The aim was to find the biaxial strain in the (10-10) plane at which the volume per atom of PtRh (R-3m) came to 13.85 Å³, within 0.03 Å³. The runs used PBEsol in VASP. Only a fixed set of settings was available for the simulations: -4.5, -3, -1.5 and 0 %.

The first run, at 0 %, gave 14.26 Å³.

With the current value too high, the search drew on a basic fact: stretching a crystal usually gives it more volume. Following it, the next run was made at -1.5 % and gave 14.05 Å³.

Fitting a straight line to the last two runs gave an estimate of about -2.9 %. The closest available setting was -3 %, and it yielded 13.87 Å³.

With that, the target of 13.85 Å³ was met, and the search stopped.

The following table gathers the runs described so far, from first to last.

```
strain (%),volume per atom (Å³)
0,14.26
-1.5,14.05
-3,13.87
```